Target: a mean nearest-neighbour distance of 2.9155 Å ± 0.0008 Å for Zr5AgSb3 (P6_3/mcm). Setting varied: strain along [11-20] under uniaxial stress. Method: PBE in VASP 6.6.1. Runs are available only at -1.6, -0.8, 0, +0.8 and +1.6 %.

At -0.8 %, the starting point, the result is 2.9074 Å. The current value is too low, and stretching a crystal usually moves its atoms apart. This points to 0 % as the next setting. It gives 2.9151 Å. The search is complete after two runs, since this value is within the tolerance.